At which shear strain between [110] and [001] does the mean nearest-neighbour distance of V2CrFe (Heusler) come to 2.4283 Å, within 0.0030 Å? This was determined from r2SCAN calculations in VASP. Only the settings 0, +1.5, +3 and +4.5 % are accessible in the present set of runs.

The first run, at 0 %, gives 2.4815 Å.

+1.5 % was tried next, because the first run, made at the end of the range of settings, gave a value that was too high and left candidates on one side only. It gave 2.4633 Å.

The linear estimate from the last two runs is about +4.4 %. Choosing the nearest setting, +4.5 %, gives 2.4270 Å.

This lies within the tolerance, and the search for 2.4283 Å ended after three runs.